# Tuning the effective hole mass of Mo4SeS7 (P3m1) by pressure

Target: an effective hole mass of 0.762 mₑ for Mo4SeS7 (P3m1), within 0.010 mₑ. Setting varied: pressure. Method: PBE+D3(BJ) in GPAW 26.7.0. For this question, the choice is limited to 0, 1, 2, 3 and 4 GPa, since those are the only settings at which runs are possible.

The first run, at 0 GPa, gives 0.963 mₑ. Starting from an extreme setting, the first result was too high. Settings on that side are exhausted by definition, so we move inward to 1 GPa. The result there is 0.894 mₑ. A straight line through the last two runs reaches the target at about 2.9 GPa. The nearest available setting is 3 GPa, which gives 0.794 mₑ. From a linear estimate through the last two points, the target should be reached at roughly 3.6 GPa. Running at the nearest setting, 4 GPa, gives 0.758 mₑ. This is acceptably close to the target of 0.762 mₑ, so the search is complete.